## Search over biaxial strain in the (001) plane for a target density of TaN (I4_1md)

For TaN (I4_1md), the question was at which biaxial strain in the (001) plane its density would equal 14.79 g/cm³, within 0.05 g/cm³. It was answered with PBEsol calculations run in Quantum ESPRESSO 7.5. The settings open to the runs were limited to -2, -1, 0, +1 and +2 %.

The search began at 0 %, which gave 15.24 g/cm³. At this point the result was too high. It is known that stretching a crystal usually lowers its density, so the search moved to +2 %. This gave 14.78 g/cm³.

The result matched the target of 14.79 g/cm³ within the tolerance, and no further runs were made. Interpolating between the runs put exactly 14.79 g/cm³ at about +1.96 %.